**Finding the strain along [001] under uniaxial stress that gives Zn4CdSe5 (I-4m2) a target mean nearest-neighbour distance**

The goal is a mean nearest-neighbour distance of 2.4750 Å, within 0.0006 Å, for Zn4CdSe5 (I-4m2), and the setting we vary is the strain along [001] under uniaxial stress. All runs use Stillinger-Weber in LAMMPS 22 Jul 2025. The settings open to us are -3, -2, -1 and 0 %, and no runs are possible in between.

The first run, at -2 %, gives 2.4707 Å. Our current value is too low. Physics points the way here: stretching a crystal usually moves its atoms apart. Following that, we moved to 0 % and obtained 2.4768 Å.

Drawing a straight line through the last two results puts the target near -0.6 %, so we run at -1 %, the closest setting available, and get 2.4737 Å. No available setting gives a result within the tolerance. The target, 2.4750 Å, falls between what -1 % and 0 % produce, and these two are neighbours in the range. Of them, -1 % comes closest at 2.4737 Å. Interpolating linearly between the two results puts the target at roughly -0.6 %.